Selection among crystals of space group P3m1 by longitudinal speed of sound

To identify which of 10 crystals of space group P3m1 has a longitudinal speed of sound of 6.317 km/s within 0.100 km/s, we compute the longitudinal speed of sound of individual candidates sequentially with PBEsol in ABINIT 10.8.3.

Known values of mean atomic mass for the candidates are given below.

```
candidate  mean atomic mass (u)
Al3AsP2                   36.30
MgZnSe2                   61.91
In6SbP5                   80.46
Zn3HgSeS3                 71.49
MgZn2TeS2                 57.80
AlGaInN3                  42.26
Al6SbP5                   36.54
Al3P2N                    26.15
Al3As2P                   43.63
Ga6SbP5                   57.91
```

For crystals of space group P3m1, prior data suggest that the mean atomic mass and the longitudinal speed of sound move in opposite directions: a higher mean atomic mass mostly coincides with a lower longitudinal speed of sound. This relation is used to guide the search.

The initial candidate, Al3AsP2, returns a longitudinal speed of sound of 7.022 km/s. The value lies above the target. The next candidate, Al3As2P, has a higher mean atomic mass of 43.63 u and gives 6.343 km/s. With this result, the desired crystal has been found after two runs in total.